The question is which share of In replaced by Al gives In2AsP (Cm) a lattice parameter c of 7.3666 Å, to within 0.0200 Å, and it is answered by PBE calculations in GPAW. Here the available settings are 0, 16.7, 66.7, 83.3 and 100 %, and results exist for no others.

We begin at 0 % and obtain 7.4210 Å. We started at one end of the available settings, and the value there is too high. Only the settings on the opposite side can help, so the next run uses 16.7 % and yields 7.3305 Å. The target of 7.3666 Å lies between the results for 0 % and 16.7 %, which are neighbouring settings, yet neither result is within the tolerance. The closer of the two is 16.7 %, with 7.3305 Å, and a straight line between the two results reaches the target at about 10 %.